Search over biaxial strain in the (0001) plane for a chosen strain normal to the plane of Hg2SeS (P3m1)

The task is to find the biaxial strain in the (0001) plane at which the strain normal to the plane of Hg2SeS (P3m1) reaches 1.14 %, within 0.20 %. Calculations with r2SCAN in VASP answer this. Calculations are available only at -2.4, -1.2, +1.2 and +2.4 %.

The first run is at +2.4 %. It gives -2.08 %. A result that is too low calls for a change of setting. The change is chosen because a crystal that is stretched in a plane usually gets thinner across it. -1.2 % is taken next. It yields 1.11 %. The result matches the target of 1.14 % within the tolerance. No further run is needed.